Using VASP with LDA, we change the strain along [001] under uniaxial stress for InNi2Sb (Pmn2_1) until its volume per atom lies within 0.01 Å³ of 15.51 Å³. No setting other than -4.5, -3, -1.5 and 0 % can be run.

A first calculation at -4.5 % yields 15.46 Å³. The current result is too low. Because stretching a crystal usually gives it more volume, the step goes to -3 %. It gives 15.51 Å³. That meets the target 15.51 Å³ within the tolerance. Search complete after two runs.